At which share of Si replaced by Ti does the volume per atom of SiO2 (P3_221) reach 15.3 Å³, within 0.3 Å³? This is determined here through MACE-MPA-0 calculations in MACE. The runs were restricted to 0, 33.3, 66.7 and 100 %, and no other settings can be evaluated.

The run at 66.7 % returns 17.3 Å³. This is too high. As a single run does not show which direction to take, a second run is made at 33.3 %. It gives 15.2 Å³. The value is sufficiently close to the target of 15.3 Å³, and the search is complete after two runs.